For 9 crystals that contain aluminium, the maximum zone-centre phonon frequency without LO shift is not yet known. The crystal that reaches 699.16 cm⁻¹, within 10.00 cm⁻¹, is located by calculating the candidates successively with MACE-MPA-0+D3(BJ) in MACE.

Previous calculations have established the mean nearest-neighbour distance of all candidates. The values are collected in the table that follows.

| candidate | mean nearest-neighbour distance (Å) |
|---|---|
| Al2HgSiO6 (P-3m1) | 1.86 |
| YAlGa2O6 (R3) | 1.95 |
| La5AlO9 (P3m1) | 2.30 |
| AlGaSe3 (R32) | 2.51 |
| Ti2AlCuO6 (R3) | 1.91 |
| AlGa4As5 (I-4m2) | 2.45 |
| AlInS3 (R32) | 2.44 |
| LaAlAu2O4 (C2/m) | 2.02 |
| Al6Se5S (Cm) | 2.41 |

The choice follows a trend seen in earlier results for crystals that contain aluminium, in which a larger mean nearest-neighbour distance mostly goes with a lower maximum zone-centre phonon frequency without LO shift. The search begins with AlGaSe3. Its maximum zone-centre phonon frequency without LO shift is calculated to be 287.05 cm⁻¹. As the result falls short of the target, the next candidate should have a smaller mean nearest-neighbour distance. YAlGa2O6, with 1.95 Å, gives 704.21 cm⁻¹. This crystal therefore meets the requirement, and the search ends.